For IrRu (WC type), we search for the biaxial strain in the (10-10) plane that gives a mean nearest-neighbour distance of 2.6963 Å within 0.0020 Å. The runs use PBE in VASP. Calculations are available only at -1, -0.5, 0, +0.5 and +1 %.

The search begins at 0 %, with a result of 2.6907 Å. The value so far is too low. Since stretching a crystal usually moves its atoms apart, the next run uses +0.5 %. It gives 2.6974 Å. This is within the tolerance of the target, so the search stops.